## Share of Cd replaced by Zn needed for a chosen mean nearest-neighbour distance in CdCN2 (R-3m)

Which share of Cd replaced by Zn brings the mean nearest-neighbour distance of CdCN2 (R-3m) to 1.4634 Å? We accept results within 0.0020 Å. Each run is done with the unnamed plane-wave code at the PBEsol level. The list of possible settings is fixed: 0, 33.3, 66.7 and 100 %. Runs at other settings are not possible.

The first run, at 33.3 %, gives 1.4977 Å.

The result lies above the target. A second run at 0 % should show the direction. It gives 1.5141 Å.

Wrong direction. A run at 100 %, on the other side, gives 1.4642 Å.

This matches 1.4634 Å within the tolerance. No further runs are needed.